From a set of 10 crystals that contain arsenic, a crystal with a heat capacity at 300 K of 24.69 J/(K·mol of atoms) is sought, with a tolerance of 0.09 J/(K·mol of atoms). The heat capacity at 300 K is computed for one candidate at a time using PET-OMAD-S in UPET 0.3.1.

Earlier calculations provide the mean nearest-neighbour distance for every candidate, as summarised in the following table.

```json
[
  {"candidate": "Al2SbAs", "structure": "R3m", "mean nearest-neighbour distance (Å)": 2.5171},
  {"candidate": "PbAs2O6", "structure": "P-31m", "mean nearest-neighbour distance (Å)": 1.9459},
  {"candidate": "KZnAs", "structure": "P6_3/mmc", "mean nearest-neighbour distance (Å)": 2.7858},
  {"candidate": "NaMgAs", "structure": "P4/nmm", "mean nearest-neighbour distance (Å)": 2.7774},
  {"candidate": "Li2ZnCdAs2", "structure": "P-4m2", "mean nearest-neighbour distance (Å)": 2.6042},
  {"candidate": "GaAl3As4", "structure": "I-42m", "mean nearest-neighbour distance (Å)": 2.4580},
  {"candidate": "PtAs2", "structure": "Pa-3", "mean nearest-neighbour distance (Å)": 2.4509},
  {"candidate": "Ga2InSbAs2", "structure": "I-4m2", "mean nearest-neighbour distance (Å)": 2.5396},
  {"candidate": "In3As2N", "structure": "I-4m2", "mean nearest-neighbour distance (Å)": 2.4286},
  {"candidate": "SrZn2As2", "structure": "P-3m1", "mean nearest-neighbour distance (Å)": 2.6398}
]
```

Among crystals that contain arsenic, a larger mean nearest-neighbour distance has mostly been found together with a higher heat capacity at 300 K in earlier results, and the search is directed accordingly.

For SrZn2As2, the first crystal considered, the calculation gives 24.47 J/(K·mol of atoms). This is too low, so a crystal with a larger mean nearest-neighbour distance is chosen next: NaMgAs, with a mean nearest-neighbour distance of 2.7774 Å. It gives 24.65 J/(K·mol of atoms). This crystal meets the criterion, and no further candidates need to be examined.